## Using the strain along [1-100] under uniaxial stress to bring the transverse strain of SnC (P6_3mc) to a wanted value

Problem: at which strain along [1-100] under uniaxial stress does the transverse strain of SnC (P6_3mc) reach 0.69 %, within 0.06 %? We answer this with WC calculations in SIESTA 5.4.2. Calculations are available only at the following settings: -3, -1.5, +1.5 and +3 %.

Starting at +1.5 %, the calculation yields −0.29 %. The value so far is too low. Because a crystal that is stretched in one direction usually shrinks across it, the next setting should lie on the side this indicates, so we try −1.5 %. It gives 0.32 %. Next, a straight line through the two latest points suggests about −3.3 %. The nearest available choice, −3 %, yields 0.66 %. That value lies close enough to the target of 0.69 %, and the search stops after three runs.